At which biaxial strain in the (001) plane does the effective electron mass of Na2HgO2 (I4/mmm) come to 0.61 mₑ, within 0.01 mₑ? I tried to answer this with r2SCAN calculations in VASP 6.6.1. Only the following settings could be computed: -4.5, -3, -1.5 and 0 %.

I started at 0 % and got 0.66 mₑ. At the edge of the available range, the first setting gives a value above the target. The search is thus restricted to one side. Setting -1.5 % is tried next and yields 0.63 mₑ.

A straight line through the last two runs reaches the target at about -2.5 %. The nearest setting available is -3 %, and it gives 0.61 mₑ. This is within the tolerance, so the search is over.